### Strain normal to the plane of Ti3GeO8 (Cmmm) as a function of biaxial strain in the (010) plane

Which biaxial strain in the (010) plane brings the strain normal to the plane of Ti3GeO8 (Cmmm) to 0.57 %? We accept results within 0.08 %. Each run is done with MACE 0.3.16 at the MACE-MPA-0 level. Runs can be done at -2.4, -1.2, +1.2 and +2.4 % and nowhere else. Any answer has to come from one of these settings.

We start at −2.4 %. The result is 0.75 %. The last result is too high. The relevant physics is that a crystal that is stretched in a plane usually gets thinner across it. +1.2 % lies on the side this suggests. Its result is −0.36 %. The target lies between the results at −2.4 % and +1.2 %. So the next run is at −1.2 %, between them. It gives 0.37 %. −2.4 % and −1.2 % are neighbours among the available settings. Their results bracket the target of 0.57 %. Neither result is close enough. The better of the two is −2.4 %, which gives 0.75 %. On a straight line between them, the target would sit at about −1.8 %.